### Finding the share of Sn replaced by Ge that gives SnPbP2 (P3m1) the wanted band gap

We want to know at what share of Sn replaced by Ge the band gap of SnPbP2 (P3m1) comes to 0.79 eV, give or take 0.02 eV. To find out, we run r2SCAN+D3(BJ) in GPAW. Runs can only be done at the following settings: 0, 33.3, 66.7 and 100 %.

Starting at 0 %, we obtain 0.85 eV. The first run used the setting at one end of the range, and its result was already too high. That leaves only the settings on one side, so the next run uses 66.7 %, which gives 0.61 eV. With the target between the results at 0 % and 66.7 %, the next setting is 33.3 %, which gives 0.80 eV. That is close enough to 0.79 eV, and the search ends after three runs.